Among 9 crystals of space group R3m that contain fluorine, the task is to find one with a band gap of 4.126 eV, within 0.100 eV. Candidates were run with PBE in GPAW 26.7.0, one by one. Earlier calculations give the following values of mean nearest-neighbour distance for the candidates.

| candidate | mean nearest-neighbour distance (Å) |
|---|---|
| Sr2ClF3 | 2.53 |
| Cs2GaTlBr3F3 | 2.67 |
| Cs2Tl2Cl3F3 | 2.61 |
| Cs2GaTlCl3F3 | 2.61 |
| BaCeO2F2 | 2.35 |
| BaSnO2F2 | 2.23 |
| Cs2Ga2Cl3F3 | 2.46 |
| BaZrO2F2 | 2.22 |
| Cs2GaTlI3F3 | 2.79 |

Within crystals of space group R3m that contain fluorine, the mean nearest-neighbour distance and the band gap have mostly moved in opposite directions in earlier results: a larger mean nearest-neighbour distance, a smaller band gap. That helps decide where to look.

Starting with BaCeO2F2, the calculated band gap is 1.867 eV. Since the value is too low, the next candidate should have a smaller mean nearest-neighbour distance. That is BaZrO2F2, at 2.22 Å, and it yields 4.152 eV. The search is finished: this is the crystal that was sought, found after two runs.